Runs with PET-MAD-S 1.6 in UPET 0.3.1 were used to locate the biaxial strain in the (11-20) plane at which the density of HfCoSi2Ge2 (R3m) equals 7.820 g/cm³ to within 0.010 g/cm³. Calculations can only be done at -3, -2, -1 and 0 %.

A first calculation at -1 % returns 7.628 g/cm³. So far the value is too low. The next setting follows from the fact that stretching a crystal usually lowers its density, which points to -3 %. Its result is 7.816 g/cm³. That result is within the tolerance of the target, which ends the search.